## Which of the crystals that contain tellurium has the shear modulus I want?

Which of 9 crystals that contain tellurium has a shear modulus of 13.1 GPa, within 1.0 GPa? I calculated the shear modulus with MACE-MPA-0 in MACE, one candidate at a time.

For each candidate, the volume per atom is known from earlier calculations. Here are the values.

```
candidate	volume per atom (Å³)
Zn3Be3TeSe3S2 (P31m)	20.390
ZnTeO4 (P2/c)	11.731
LiInTeSe (P3m1)	24.689
Co2Te3 (R-3)	20.948
Mg2ZnCd3Te2Se4 (Cm)	30.110
Cd3PbTe4 (Pm-3m)	30.632
Zn3TeO6 (R3)	11.229
Mg2Cd3HgTe6 (Cm)	36.199
In6TeC3S2 (Cm)	23.027
```

Earlier results for crystals that contain tellurium show that those with a larger volume per atom mostly have a lower shear modulus, and I used this to guide my choice.

The search opens with Zn3TeO6, whose shear modulus turns out to be 38.5 GPa. That is too high, so next comes a crystal with a larger volume per atom: LiInTeSe, with 24.689 Å³. It gives 12.8 GPa. The result for LiInTeSe is 12.8 GPa, close enough to 13.1 GPa, after two runs in total.